The task is to find the strain along [110] under uniaxial stress at which the band gap of SiO2 (rutile) reaches 4.92 eV, within 0.01 eV. LDA (VWN) calculations in FLEUR MaX-R8.1 provide the answer. The crystal structures come from an earlier relaxation with PBE. We can run calculations only at -1.2, 0, +1.2 and +2.4 %.

A first calculation at +2.4 % returns 4.62 eV. Because the first run sits at an end of the range and falls short, the search continues on the one remaining side. Setting +1.2 % follows and yields 4.71 eV.

The linear estimate from the last two runs puts the target near -1.6 %. We run the closest setting, -1.2 %, and get 4.91 eV. This lies within the tolerance around the target of 4.92 eV, so the search stops after three runs.